**BaZrAl2O6 (R32): finding the right pressure for a target mean nearest-neighbour distance**

Take BaZrAl2O6 (R32). Which pressure gives it a mean nearest-neighbour distance of 1.993 Å, to within 0.002 Å? We'll find out by running SevenNet-l3i5 in SevenNet 0.13.0. The choices are 0, 4, 8 and 12 GPa. Those are the only settings we can run.

At 0 GPa, the result is 2.015 Å. That's our starting point. Right now we are too high. Here is the physics: pressure usually brings the atoms closer together. That points to 8 GPa. The result is 1.988 Å. Now we've bracketed it. The answer is somewhere between 0 GPa and 8 GPa. Next run: 4 GPa. Result: 2.000 Å. Between 4 GPa and 8 GPa there is nothing else to try. The target 1.993 Å lies between them, yet both results miss the tolerance. We report 8 GPa, with 1.988 Å, as the closest. A straight line between the two suggests 6.3 GPa.